We ask at which shear strain between [11-20] and [0001] the mean nearest-neighbour distance of TiVMo2N4 (P-6m2) reaches 2.1050 Å, within 0.0010 Å. We answer this with PET-MAD-S 1.6 calculations in UPET. Calculations are available only at 0, +0.75, +1.5 and +2.25 %.

At 0 %, the first calculation yields 2.1217 Å. At the edge of the available range, the first setting gives a value above the target. The search is thus restricted to one side. Setting +1.5 % is tried next and yields 2.1088 Å. We draw a straight line through the last two results. It reaches the target at about +1.94 %. At +2.25 %, the nearest option, we obtain 2.1023 Å. Between +1.5 % and +2.25 %, two neighbouring settings, the result passes the target of 2.1050 Å. Both results lie outside the tolerance. With 2.1023 Å, +2.25 % is the closer of the two. The target would be reached at roughly +1.94 % on a straight line.